Target: a volume per atom of 8.19 Å³ for Li3Co2NiO6 (C2/m), within 0.01 Å³. Setting varied: biaxial strain in the (001) plane. Method: PBEsol in VASP 6.6.1. Values are available at -1.6, -0.8, 0, +0.8 and +1.6 %. Other settings have no entries.

At 0 %, the first run gives 8.04 Å³.

The value so far is too low. Since stretching a crystal usually gives it more volume, the next run uses +0.8 %. It gives 8.11 Å³.

A linear estimate places the target at about +1.71 %. So the next run is at +1.6 %, which gives 8.19 Å³.

The target is met within the tolerance. The search ends after three runs.